### Finding the biaxial strain in the (001) plane that gives BaTe2 (I4/mcm) a target volume per atom

This search looks for the biaxial strain in the (001) plane that brings the volume per atom of BaTe2 (I4/mcm) to 38.05 Å³ within 0.06 Å³, using VASP 6.6.1 with PBEsol. Only the following settings are available for runs: -1, 0, +1 and +2 %.

Our first setting is 0 %, which gives 37.22 Å³.

The current result is too low. It is known that stretching a crystal usually gives it more volume, so the search continues with +2 %. This gives 38.04 Å³.

Since the value is within the tolerance, the workflow stops at this point.